SCAN calculations in VASP 6.6.1, done one candidate at a time, are used to find which of 9 crystals with the wurtzite structure has a band gap within 0.060 eV of 0.263 eV. Before these calculations, all structures were relaxed with a different method, PBE.

Each candidate is listed with its mean atomic mass, which is known beforehand.

| candidate | mean atomic mass (u) |
|---|---|
| AgTe | 117.73 |
| AlN | 20.49 |
| SiGe | 50.36 |
| CdS | 72.23 |
| InSb | 118.29 |
| SnC | 65.36 |
| InN | 64.41 |
| ZnO | 40.69 |
| SiSn | 73.40 |

For crystals with the wurtzite structure, earlier results suggest that the band gap is mostly smaller where the mean atomic mass is higher. We use this as a guide. We start with InSb, which gives 0.000 eV. The value is too low. AgTe, whose mean atomic mass is lower at 117.73 u, comes next and gives 0.000 eV. Because the last result is too low, the next choice is SiSn, a crystal with a lower mean atomic mass (73.40 u). It gives 0.294 eV. This matches the target of 0.263 eV within the tolerance, so this crystal is the one we were looking for, found after three runs.